The aim is to find the strain along [100] under uniaxial stress at which Rb2MoO4 (C2/m) has a volume per atom of 21.869 Å³, within 0.020 Å³. Each run is a MACE-MPA-0 calculation in MACE. Runs are possible at 0, +1, +2 and +3 % only.

Starting at 0 % gives 21.684 Å³. Because stretching a crystal usually gives it more volume, a value that is too low calls for a move toward +2 %. That run gives 21.876 Å³. This matches the target within tolerance. Two runs in total. Between the runs, an interpolation puts exactly 21.869 Å³ at about +1.93 %.